Density of Si3Ge (R3m) as a function of pressure

This search determines the pressure that gives Si3Ge (R3m) a density of 3.17 g/cm³ within 0.01 g/cm³. Each run is a PBEsol calculation in GPAW 26.7.0. Only the following settings can be computed: 0, 1, 2, 3 and 4 GPa.

A first run at 0 GPa yields 3.14 g/cm³. The value so far is too low. Since pressure raises the density, the next setting is 2 GPa, which gives 3.20 g/cm³. The last two runs define a straight line that meets the target at about 1.0 GPa. Running at the nearest available setting, 1 GPa, gives 3.17 g/cm³. This meets the target within the tolerance. The search ends after three runs.